Mean nearest-neighbour distance of SnO2 (rutile) as a function of biaxial strain in the (110) plane

For SnO2 (rutile), which biaxial strain in the (110) plane gives a mean nearest-neighbour distance of 2.0625 Å, within 0.0010 Å? Each run is a PET-MAD-S 1.6+D3(BJ) calculation in UPET. The calculations can be done at -0.75, 0, +0.75 and +1.5 % and at no other setting.

Start at 0 %. Result: 2.0530 Å. Because stretching a crystal usually moves its atoms apart and the current value is too low, the next setting to try is +0.75 %. This yields 2.0599 Å. Right direction, too short a step. So +1.5 % is next. Result: 2.0653 Å. No setting reaches 2.0625 Å within the tolerance. The two neighbouring settings +0.75 % and +1.5 % give results on either side of it. Of these, +0.75 % is closer, with 2.0599 Å. Drawing a straight line between the results gives roughly +1.11 %.